I searched for the share of Mo replaced by Ta at which the density of Nb2WMo2 (Fmm2) is 11.142 g/cm³, give or take 0.100 g/cm³, using PBE in VASP 6.6.1. Only 0, 25, 50, 75 and 100 % are available as settings for these runs.

I started at 100 %, which gave 13.729 g/cm³. After the first result came back too high at an end of the range, the search could only go one way. 75 % was next in line and returned 13.137 g/cm³.

That went the right way but not far enough, so I went further, to 50 %. It gave 12.523 g/cm³. Moving further in the same direction, to 0 %, gave 11.165 g/cm³. With that, the target of 11.142 g/cm³ is met within the tolerance, and the search is done.